## Finding a crystal with a chosen minimum optical phonon frequency among crystals that contain copper

Among 10 crystals that contain copper, a crystal is sought whose minimum optical phonon frequency is 99.41 cm⁻¹, within 5.00 cm⁻¹. Each candidate is calculated in turn with r2SCAN, using the unnamed plane-wave code.

Values of volume per atom from prior calculations are available for all candidates:

| candidate | structure | volume per atom (Å³) |
|---|---|---|
| TaAlNiCu | P4mm | 13.313 |
| Al2CuAsSe2 | I-4m2 | 22.031 |
| Al3CuP2Se2 | P-4m2 | 21.061 |
| TiCu2HgTe4 | I-42m | 28.940 |
| Al3CoCu | P3m1 | 13.864 |
| Sr2Cu2SeSF2 | P4mm | 17.462 |
| NbCu2Ir | P4/mmm | 13.955 |
| SrCuGe3 | I4mm | 19.945 |
| TiCu | P4/nmm | 14.106 |
| HfCuN2 | P3m1 | 11.718 |

Previous calculations on crystals that contain copper show a tendency for the minimum optical phonon frequency to be lower when the volume per atom is larger, and this informs the selection.

1. The first candidate is TiCu, whose minimum optical phonon frequency comes out as 180.50 cm⁻¹.
2. As the value is above the target, Al2CuAsSe2 is tried next, having a larger volume per atom (22.031 Å³). It yields 66.27 cm⁻¹.
3. By a linear estimate from the last two results, the target corresponds to a volume per atom of about 19.732 Å³. The nearest remaining candidate is SrCuGe3, at 19.945 Å³. It gives 98.09 cm⁻¹.

This lies within the tolerance of the target, and the crystal is the one looked for. The search ends after three runs.